For LaScTa2O8 (Cm), the strain along [001] under uniaxial stress giving a transverse strain of 0.148 % within 0.030 % is located by calculations with SevenNet-0 in SevenNet. Calculations are available only at the following settings: -1.5, -0.75, +0.75 and +1.5 %.

Run 1 is made at +1.5 % and gives -0.343 %. It is known that a crystal that is stretched in one direction usually shrinks across it. As the value was too low, the search moved to +0.75 %, and the result was -0.171 %.

A linear estimate based on the last two runs points to about -0.64 %, and the nearest available setting, -0.75 %, yields 0.166 %. This meets the target within the tolerance. In total, three runs were needed.

The following table summarizes every run described in the text, in the sequence in which it was performed.

```
strain (%)  transverse strain (%)
1.5                        -0.343
0.75                       -0.171
-0.75                       0.166
```